This section finds the strain along [0001] under uniaxial stress that gives Si5SnC6 (P3m1) a minimum direct gap of 2.49 eV, within 0.01 eV. All runs used GFN1-xTB as implemented in tblite. Only -2, -1, 0, +1 and +2 % are available as settings for the runs.

At 0 %, the result is 2.54 eV.

The value exceeds the target. A second run at +2 % gives 2.44 eV.

The linear estimate is +1.0 %. The nearest setting we can use is +1 %. It gives 2.50 eV.

This is within the tolerance, and the search ends.